# Finding the strain along [010] under uniaxial stress that gives NbAlO4 (C2/m) a wanted transverse strain

Question: at what strain along [010] under uniaxial stress is the transverse strain of NbAlO4 (C2/m) equal to -0.224 %, within 0.040 %? Method: r2SCAN calculations with VASP. Keep in mind that runs can be done at -1.6, -0.8, +0.8 and +1.6 % and nowhere in between.

At -1.6 %, the first result is 0.442 %. The current value is too high. Since a crystal that is stretched in one direction usually shrinks across it, we choose -0.8 %, and the result is 0.216 %. A linear estimate from the last two runs points to about +0.76 %, so we run at +0.8 %, the closest setting, and get -0.204 %. That is close enough to the target of -0.224 %, and we are done after three runs.

The table below lists all runs described above, in the order in which they were made.

<table>
<tr><th>strain (%)</th><th>transverse strain (%)</th></tr>
<tr><td>-1.6</td><td>0.442</td></tr>
<tr><td>-0.8</td><td>0.216</td></tr>
<tr><td>0.8</td><td>-0.204</td></tr>
</table>